# Looking through crystals of space group Amm2 for a crystal of the right effective electron mass

Here the search is over 9 crystals of space group Amm2 for an effective electron mass of 0.34 mₑ, allowing 0.06 mₑ. The calculations are done one at a time with r2SCAN in the unnamed code. From earlier calculations, the band gap of each candidate is already known:

```
candidate   band gap (eV)
RbTaO3               2.83
GaInP2               1.45
Al4Sb3As             0.88
MgCdH3F              2.36
NaLuTi2O6            2.85
Sr2HfTiO6            3.14
Ga4As3P              1.23
MgZnCd2Te4           1.50
CsLaZrHfO6           3.58
```

Earlier results for crystals of space group Amm2 suggest that a larger band gap usually goes with a larger effective electron mass, and we use that to guide the choice.

Starting with RbTaO3, the calculated effective electron mass is 0.49 mₑ. The value is above the target. A crystal with a smaller band gap is needed, so I took MgCdH3F (band gap of 2.36 eV), and it gives 0.44 mₑ. From a straight line through the two most recent results, the target should sit at a band gap of about 1.42 eV. The best match left is GaInP2 at 1.45 eV, giving 0.10 mₑ. Too low, so the next choice is MgZnCd2Te4, whose band gap is larger at 1.50 eV. The result is 0.12 mₑ. So the search stops here without a hit. From what we have computed and the rule we followed, the band gap of the wanted crystal should lie between 1.50 eV and 2.36 eV. None of the remaining untried candidates lies there, and the nearest value we found was 0.44 mₑ, for MgCdH3F.